To find the biaxial strain in the (100) plane at which the maximum zone-centre phonon frequency without LO shift of Sr2TiO4 (I4/mmm) is 594.17 cm⁻¹, within 2.00 cm⁻¹, I ran a series of calculations with r2SCAN in VASP. The settings open to us are -1.5, -0.75, 0 and +0.75 %, and no other values can be run.

The first run, at 0 %, gave 563.00 cm⁻¹.

The value was too low. A single run says nothing about the direction, so the second run went to -1.5 %, where the result was 593.02 cm⁻¹. Since this lies within the tolerance, the search was complete after two runs.